### Determination of the biaxial strain in the (100) plane that sets the minimum direct gap of Si3Ge (P2/m)

For Si3Ge (P2/m), the biaxial strain in the (100) plane is varied until the minimum direct gap equals 1.29 eV within 0.02 eV. Each run uses mBJ in VASP 6.6.1. The geometries had been relaxed with r2SCAN before the present calculations. Only the settings -2.4, -1.6, -0.8 and 0 % are accessible to the calculations.

The first run, at -2.4 %, gives 0.94 eV.
The first run used the outermost setting and gave a value that is too low. Only settings on one side remain, so the next run uses -1.6 %. It gives 1.07 eV.
By a linear estimate through the last two points, the target lies at about -0.25 %. The next run uses 0 % and yields 1.28 eV.
This is within the tolerance of the target, and the search stops after three runs.